Goal: an elastic constant C12 of 130.0 GPa, within 3.0 GPa. Candidates: 10 crystals that contain lutetium. Method: PBEsol in GPAW, one candidate per run.

Earlier calculations give the formation energy of each candidate:

| candidate | formation energy (eV/atom) |
|---|---|
| Lu2MgAl (Heusler) | -0.2394 |
| LuBO3 (R-3c) | -3.1087 |
| Lu3TlC (Pm-3m) | -0.5678 |
| LuAlIn2 (P4/mmm) | -0.3637 |
| LuNiP (half-Heusler) | -0.9925 |
| Lu2YScO6 (R3) | -3.5225 |
| Lu2MgGa (Heusler) | -0.3014 |
| LuNiSb (half-Heusler) | -0.9071 |
| LuPd3 (Cu3Au type) | -0.8801 |
| LuTaO4 (I-4m2) | -3.2055 |

Among crystals that contain lutetium, earlier results link formation energy and elastic constant C12: those with a higher formation energy mostly have a lower elastic constant C12. This helps us pick.

The search begins with Lu2MgAl, which gives 51.8 GPa.

Since the result is too low, we choose a crystal with a lower formation energy. This is LuBO3, at -3.1087 eV/atom. Its result is 128.6 GPa.

This is the crystal we wanted. It took two runs.